**Looking among crystals of space group I4_1md for a given density**

To find a crystal with a density of 13.04 g/cm³, within 0.30 g/cm³, among 15 crystals of space group I4_1md, we calculate the density of the candidates one by one, with r2SCAN in VASP. For every candidate we already have the mean atomic mass, and the table gives it.

```
candidate  mean atomic mass (u)
NbS                       62.48
TaS                      106.50
TaAlO4                    45.32
LaAlSi                    64.66
IrWO4                     73.34
HfSiO4                    45.10
LaAlPb                   124.36
NbP                       61.94
Ba2S3                     74.17
ZrSnO4                    45.66
WAs                      129.38
TaP                      105.96
NbRhO4                    43.30
YRhAs                     88.91
VS                        41.50
```

In earlier results for crystals of space group I4_1md, the mean atomic mass and the density mostly rise together: a higher mean atomic mass tends to come with a higher density. This informs which candidate we take.

1. The search begins with TaS, whose density turns out to be 11.51 g/cm³.
2. That is too low, so we turn to a crystal with a higher mean atomic mass: LaAlPb, whose mean atomic mass is 124.36 u. It gives 7.35 g/cm³.
3. LaAlPb did not behave as the rule of thumb predicts, since its result moved away from the target. So the mean atomic mass is not everything, and we continue. Since the value is too low, we pick a candidate with a higher mean atomic mass. That is WAs, at 129.38 u, which yields 13.22 g/cm³.

This crystal satisfies the requirement, and we can stop after three runs.